Adjusting biaxial strain in the (0001) plane to set the density of Sn2SeS3 (P3m1)

For Sn2SeS3 (P3m1), the biaxial strain in the (0001) plane giving a density of 4.725 g/cm³, within 0.007 g/cm³, was sought. The runs used rev-vdW-DF2 in VASP 6.6.1. Runs were available for -0.75, 0, +0.75 and +1.5 %, and only for these.

At 0 %, the starting point, the result was 4.788 g/cm³. It is known that stretching a crystal usually lowers its density. With the value too high, +0.75 % was chosen next and gave 4.748 g/cm³. From the last two runs, a linear estimate placed the target near +1.18 %. Since +1.5 % was the closest available setting, it was used, giving 4.711 g/cm³. The closest result was 4.711 g/cm³, obtained with +1.5 %. No setting fell within the tolerance: the neighbouring settings +0.75 % and +1.5 % gave results on either side of 4.725 g/cm³, and a straight line between them reached it at about +1.22 %.